The task is to find the strain along [100] under uniaxial stress at which the mean nearest-neighbour distance of Co2NiSi6 (I4/mmm) reaches 2.265 Å, within 0.001 Å. We answer it with LDA calculations in CP2K 2026.2. Calculations are available only at -2, -1, 0, +1 and +2 %, so the answer has to be chosen from among these settings.

A first calculation at 0 % yields 2.275 Å. As the value we have is too high, we use the fact that stretching a crystal usually moves its atoms apart to decide where to go next. This points to -2 %, for which the calculation gives 2.266 Å. With this result inside the tolerance, the search is finished.